We screen 12 crystals that contain nitrogen for a density of 9.6 g/cm³, within 0.5 g/cm³, calculating one candidate after another with RPBE+D3(BJ) in VASP. The candidates, with their known mean atomic mass:

```json
[
  {"candidate": "BN", "structure": "zinc blende", "mean atomic mass (u)": 12.4},
  {"candidate": "TaN", "structure": "P-62m", "mean atomic mass (u)": 97.5},
  {"candidate": "Ta2N", "structure": "CdI2 type", "mean atomic mass (u)": 125.3},
  {"candidate": "Hf2N", "structure": "P-6m2", "mean atomic mass (u)": 123.7},
  {"candidate": "ZrBrN", "structure": "Pmmn", "mean atomic mass (u)": 61.7},
  {"candidate": "TaN", "structure": "NiAs type", "mean atomic mass (u)": 97.5},
  {"candidate": "GaN", "structure": "zinc blende", "mean atomic mass (u)": 41.9},
  {"candidate": "GaN", "structure": "wurtzite", "mean atomic mass (u)": 41.9},
  {"candidate": "Nb2N", "structure": "P-3m1", "mean atomic mass (u)": 66.6},
  {"candidate": "TaN", "structure": "rock salt", "mean atomic mass (u)": 97.5},
  {"candidate": "BN", "structure": "wurtzite", "mean atomic mass (u)": 12.4},
  {"candidate": "GaN", "structure": "rock salt", "mean atomic mass (u)": 41.9}
]
```

The choice is guided by earlier results for crystals that contain nitrogen: where the mean atomic mass is higher, the density is mostly higher as well.

The search begins with TaN (NiAs type), at 16.5 g/cm³.

This is too high, so a crystal with a lower mean atomic mass is next: GaN (zinc blende), at 41.9 u. It gives 6.4 g/cm³.

By a straight line through the two latest results, the target lies near a mean atomic mass of 59.5 u. ZrBrN, at 61.7 u, is nearest and gives 5.4 g/cm³.

With ZrBrN, the result moved away from the target despite its mean atomic mass. The mean atomic mass is thus only a partial guide, and the search proceeds. To raise the result, Nb2N is chosen for its higher mean atomic mass of 66.6 u. It gives 9.3 g/cm³.

This crystal satisfies the target within tolerance and is the one sought.